The aim is to find the strain along [111] under uniaxial stress at which the volume per atom of GaIn3As4 (P-43m) equals 27.585 Å³ to within 0.020 Å³. Calculations were performed with PBE+D3 in GPAW. Within this data set, the setting takes the values -0.8, 0, +0.8 and +1.6 % only.

A first run was made at 0 %. It gives 27.354 Å³. The value obtained so far is too low, and stretching a crystal usually gives it more volume. The search therefore moved to +0.8 %, where the result is 27.467 Å³. Drawing a straight line through the last two points places the target at about +1.64 %. The run at +1.6 %, the nearest available setting, gives 27.590 Å³. This is within the tolerance, and the search ends after three runs.